### Finding the strain along [1-100] under uniaxial stress that gives ScAlO3 (R3c) a chosen band gap

Using SCAN in VASP, we search for the strain along [1-100] under uniaxial stress at which the band gap of ScAlO3 (R3c) comes to 5.190 eV, allowing a deviation of 0.006 eV. Before these calculations, we relax the crystal structures with r2SCAN. We can run the calculation only at -1, 0, +1 and +2 %.

At 0 %, the starting point, the calculation yields 5.287 eV. Too high a value and only one run leave the direction open. A second calculation at +2 % returns 5.190 eV. At +2 % the result, 5.190 eV, matches 5.190 eV within the tolerance. This ends the search.